The goal is a Young's modulus of 119 GPa, with a tolerance of 4 GPa. We go through 11 crystals that contain tungsten one at a time and calculate the Young's modulus with r2SCAN+rVV10 in VASP.

Earlier calculations provide the following values of the mean nearest-neighbour distance for the candidates.

| candidate | structure | mean nearest-neighbour distance (Å) |
|---|---|---|
| W3MoS8 | P-6m2 | 2.4075 |
| WSnSe2S2 | P3m1 | 2.5348 |
| WS2 | CdI2 type | 2.4158 |
| AlRu2W | Heusler | 2.6347 |
| W3MoO8 | P-6m2 | 2.0390 |
| WS2 | R3m | 2.4049 |
| WS2 | P6_3/mmc | 2.4049 |
| WN | WC type | 2.1872 |
| WO2 | P6_3/mmc | 2.0374 |
| WTe2 | P6_3/mmc | 2.7211 |
| WS2 | Pa-3 | 2.4156 |

The choice follows a trend in earlier results for crystals that contain tungsten: where the mean nearest-neighbour distance is larger, the Young's modulus is mostly lower.

1. A calculation on W3MoO8 opens the search and returns 171 GPa.
2. The result lies above the target. We move to a larger mean nearest-neighbour distance and take WN (2.1872 Å), which yields 483 GPa.
3. The result for WN increases the distance to the target, against expectation from its mean nearest-neighbour distance. The search proceeds with other candidates. Since the value is too high, the next choice is WTe2, with a larger mean nearest-neighbour distance of 2.7211 Å. The calculation returns 77 GPa.
4. From a straight line through the two latest points, the target lies at a mean nearest-neighbour distance of about 2.6659 Å. Among the rest, AlRu2W with 2.6347 Å is closest. It returns 120 GPa.

With this result, the crystal matches the target, and the search finishes.